AlI3 (single layer): finding the biaxial strain in its plane that gives the wanted electron affinity

The task is to find the biaxial strain in its plane that brings the electron affinity of AlI3 (single layer) to 3.52 eV, within 0.01 eV. Calculations with HSE06 in VASP answer it. The crystal structures come from an earlier relaxation with r2SCAN. We restrict the search to 0, +1, +2 and +3 %, since the setup allows runs at these settings only.

The first run, at 0 %, gives 3.49 eV.

At the outermost setting the first run gives a value that is too low. The remaining candidates all lie on one side, and the next run, with +1 %, gives 3.52 eV.

This falls within the tolerance, which completes the search in two runs.